Using r2SCAN in VASP, we look for the shear strain between [1-100] and [11-20] that brings the band gap of SiC (P6_3mc) to 2.18 eV, within 0.02 eV. Keep in mind that the settings are fixed in advance. Only 0, +1.5, +3 and +4.5 % can be used.

The search begins with a run at +3 %, which gives 2.36 eV.

We are above the target, but one run cannot tell us the direction. A second run at +1.5 % gives 2.49 eV.

A linear estimate from the last two runs puts the target near +5.1 %. The nearest setting we can use is +4.5 %. It gives 2.19 eV.

This is within the tolerance, so the search ends after three runs.